**Locating the strain along [001] under uniaxial stress at which ZrHf2TiO8 (Pm) attains a target volume per atom**

Objective: the strain along [001] under uniaxial stress at which ZrHf2TiO8 (Pm) has a volume per atom of 11.009 Å³, to within 0.007 Å³. Method: PBEsol as implemented in VASP. Calculations are available only at the following settings: -3.6, -2.4, -1.2 and 0 %.

The first run, at −2.4 %, gives 10.959 Å³. The current value is too low. Since stretching a crystal usually gives it more volume, the next run uses 0 % and gives 11.032 Å³. Taking the last two results as linear gives about −0.8 % for the target. The nearest available setting is −1.2 %, with 10.996 Å³. The search ends without a match. Adjacent settings −1.2 % and 0 % bracket the target of 11.009 Å³, yet both results fall outside the tolerance. The nearest result is 10.996 Å³, from −1.2 %, and a straight line between the two reaches the target near −0.8 %.